### Data for BAs (zinc blende): minimum direct gap against strain along [110] under uniaxial stress

Calculations with WC in FLEUR MaX-R8.1 were used to determine the strain along [110] under uniaxial stress at which the minimum direct gap of BAs (zinc blende) reaches 3.218 eV, within 0.020 eV. Relaxation of the crystal structures had been carried out with PBEsol in advance. No settings other than -2.25, -1.5, -0.75 and 0 % were considered in the calculations.

First, a run at 0 % is performed, giving 3.259 eV. A value that was too high was obtained in the first run, which used one of the two extreme settings. The remaining candidates all lay on one side, and -1.5 % was taken next. The result was 3.025 eV. Since the target falls between the results at -1.5 % and 0 %, the next run is made at -0.75 %, between the two. It yields 3.144 eV. Although 3.218 eV is bracketed by the results for -0.75 % and 0 %, which are neighbouring settings, neither result is close enough to it. No finer setting is available. The best result is 3.259 eV, for 0 %, and linear interpolation puts the target at about -0.27 %.

All runs described above are listed in the table below, in the order in which they were carried out.

```
strain (%)	minimum direct gap (eV)
0	3.259
-1.5	3.025
-0.75	3.144
```